## Worked example: the biaxial strain in the (11-20) plane at which VInC2 (R3m) reaches a given band gap

We wish to know the biaxial strain in the (11-20) plane at which the band gap of VInC2 (R3m) comes to 0.591 eV, give or take 0.007 eV. Calculations with PBEsol, carried out in GPAW 26.7.0, will settle the question. Runs are available at 0, +1.5, +3 and +4.5 % only, so the answer must be sought among these settings.

The first run, at +4.5 %, gives 0.397 eV.

With the first run made at a limit of the range and its value too low, settings on only one side are left for consideration. +1.5 % is selected next. The result is 0.595 eV. We are within the tolerance, so the search is complete.